From a pool of 11 crystals that contain chlorine, one candidate at a time is calculated with TPSS in VASP, with the goal of finding a band gap of 1.43 eV to within 0.20 eV. The table below gives the formation energy of each candidate, taken from previous calculations.

```
candidate	formation energy (eV/atom)
CsRbAgSbCl6 (F-43m)	-1.2919
CsRbAgBiCl6 (F-43m)	-1.3502
Cs3SbAsCl9 (P3m1)	-1.4141
Bi2AsSeCl (I-4m2)	-0.0306
Li6NCl3 (P-3m1)	-1.2883
CsRbAgAsCl6 (F-43m)	-1.1991
Cs2CdHgCl6 (Fm-3m)	-1.3491
BaSrCl4 (P4/mmm)	-2.5949
K2PtCl6 (Fm-3m)	-1.2257
CsRbAgAuCl6 (F-43m)	-1.0223
NaLiCl2 (P4/mmm)	-1.8220
```

Earlier results for crystals that contain chlorine indicate that those with a higher formation energy mostly have a smaller band gap, and this trend guides the choice of candidates.

For the first candidate, K2PtCl6, the calculated band gap is 2.07 eV.

As this exceeds the target, a crystal with a higher formation energy is chosen next: CsRbAgAuCl6, with −1.0223 eV/atom, which gives 0.00 eV.

The last two results, joined by a straight line, point to a formation energy of about −1.1628 eV/atom. Among the candidates left, CsRbAgAsCl6 is nearest, with −1.1991 eV/atom, and gives 1.34 eV.

This crystal therefore meets the criterion of 1.43 eV, and the search concludes after three runs.